From a set of 11 crystals of two elements, a crystal with a maximum zone-centre phonon frequency without LO shift of 400.25 cm⁻¹ (tolerance 40.00 cm⁻¹) is sought. The calculations are carried out with PBE in SIESTA, for one candidate at a time. The mean atomic mass of each candidate is already known and is listed below.

```
candidate    structure  mean atomic mass (u)
Ni5Si3            Cmmm                  47.2
TiC        zinc blende                  29.9
LaB6             Pm-3m                  29.1
NiW               R-3m                 121.3
AuPt            P4/mmm                 196.0
NbRu         CsCl type                  97.0
ZrHf              R-3m                 134.9
CuH           wurtzite                  32.3
Li3Hg            Fm-3m                  55.4
SiO2            rutile                  20.0
BN            wurtzite                  12.4
```

In earlier results for crystals of two elements, those with a higher mean atomic mass have, for the most part, a lower maximum zone-centre phonon frequency without LO shift. The selection of candidates takes this into account. The search begins with Ni5Si3, for which the calculated maximum zone-centre phonon frequency without LO shift is 444.52 cm⁻¹. Too high, so Li3Hg is tried next, with a higher mean atomic mass of 55.4 u. Its result is 391.03 cm⁻¹. With this result inside the tolerance, the crystal sought has been found after two runs.